We have 13 crystals that contain yttrium. We want one whose Young's modulus is 308.9 GPa, give or take 10.0 GPa. Candidates are calculated one by one with PET-OMat-S in UPET.

Below is the formation energy for each candidate. These values come from earlier calculations.

```
candidate            formation energy (eV/atom)
Y4CdAs4S (R3m)                            -0.95
Y2Sc2InN5 (C2/m)                          -1.41
YSc5N6 (C2/m)                             -1.91
YSc2N3 (Immm)                             -1.86
CaY2Te2Se2 (P2/m)                         -1.71
YScN2 (Cm)                                -1.83
YSc2N3 (P2_1/m)                           -1.86
YPd4B (P6/mmm)                            -0.63
YGa2Ni2C (I4/mmm)                         -0.24
YScIr4 (F-43m)                            -0.78
YAl2 (cubic Laves)                        -0.55
Y2Mn2N3Cl3 (P-6m2)                        -1.00
YAl3NiPd (P6_3/mmc)                       -0.73
```

Earlier work on crystals that contain yttrium helps here. In those crystals, the Young's modulus mostly falls as the formation energy rises. So we pick candidates accordingly. We begin with YSc2N3 (Immm). It gives 319.7 GPa. The result is above the target. We move to YScN2, with a higher formation energy of -1.83 eV/atom. Its result is 303.3 GPa. This is the crystal we were looking for.